Matching a target net spin moment per atom within a set of crystals that contain europium

Using PBEsol in VASP, we work through 11 crystals that contain europium, one at a time, in search of a net spin moment per atom of 2.34 μB within 0.05 μB. For each candidate, the volume per atom is already known from earlier calculations:

```json
[
  {"candidate": "EuZn3 (Fm-3m)", "volume per atom (Å³)": 18.16},
  {"candidate": "EuIn2Ge2 (P4mm)", "volume per atom (Å³)": 28.04},
  {"candidate": "SrEuSiGe3 (Imm2)", "volume per atom (Å³)": 22.91},
  {"candidate": "EuCl2 (fluorite)", "volume per atom (Å³)": 26.46},
  {"candidate": "EuRh2Si2 (I4/mmm)", "volume per atom (Å³)": 16.57},
  {"candidate": "Eu3In4Ni4 (I-43m)", "volume per atom (Å³)": 21.00},
  {"candidate": "LaEuAl6Ru4 (P6/mmm)", "volume per atom (Å³)": 17.46},
  {"candidate": "SrEuNF (R3m)", "volume per atom (Å³)": 17.50},
  {"candidate": "Eu2TeS (R-3m)", "volume per atom (Å³)": 27.59},
  {"candidate": "EuAgBi (P6_3/mmc)", "volume per atom (Å³)": 26.50},
  {"candidate": "EuAl2In2 (Imm2)", "volume per atom (Å³)": 23.68}
]
```

Earlier results for crystals that contain europium show that those with a larger volume per atom mostly have a larger net spin moment per atom. This guides the choice of candidates.

1. The search starts at LaEuAl6Ru4, whose net spin moment per atom is 0.58 μB.
2. To bring the result up, we take a crystal with a larger volume per atom, namely Eu2TeS at 27.59 Å³. Its result is 3.48 μB.
3. The last two results, joined by a straight line, point to a volume per atom of about 23.61 Å³. Among the candidates left, EuAl2In2 with 23.68 Å³ is nearest, and its result is 1.39 μB.
4. A linear estimate from the last two results places the target near a volume per atom of 25.46 Å³. The nearest remaining candidate is EuCl2 (26.46 Å³), which yields 2.33 μB.

This crystal is the one the search looks for, so it ends here.